**Selecting from crystals of space group R3 by formation energy**

Which of 12 crystals of space group R3 has a formation energy of -2.176 eV/atom within 0.090 eV/atom? Formation energy is calculated one candidate at a time with PBEsol in VASP. Each candidate's mean nearest-neighbour distance is already known from earlier calculations:

```
candidate       mean nearest-neighbour distance (Å)
LuGa2InO6                                    1.9912
YAlGa2O6                                     1.9526
Pd4Si3Ge                                     2.5471
MgCu2WO6                                     1.9509
Ga2InSb3                                     2.6733
KLiTaNbS6                                    2.4188
In6Ni2CuAg3Au3                               2.6672
Ru4SiGe3                                     2.4243
MgTiAs2S6                                    2.3695
Ta3MoO6                                      2.0876
Fe2BiAsO6                                    1.9161
Al5BN6                                       1.7599
```

Among crystals of space group R3, those with a larger mean nearest-neighbour distance have mostly had a higher formation energy in earlier results, which guides the search.

KLiTaNbS6 first. Its formation energy comes out as -0.960 eV/atom.

The value is above the target, so the next candidate has a smaller mean nearest-neighbour distance. This is YAlGa2O6 (1.9526 Å), which gives -2.620 eV/atom.

Linear estimate for mean nearest-neighbour distance: about 2.0773 Å. Next Ta3MoO6, the nearest remaining at 2.0876 Å: -2.117 eV/atom.

The search ends with Ta3MoO6 at -2.117 eV/atom, meeting -2.176 eV/atom after three runs.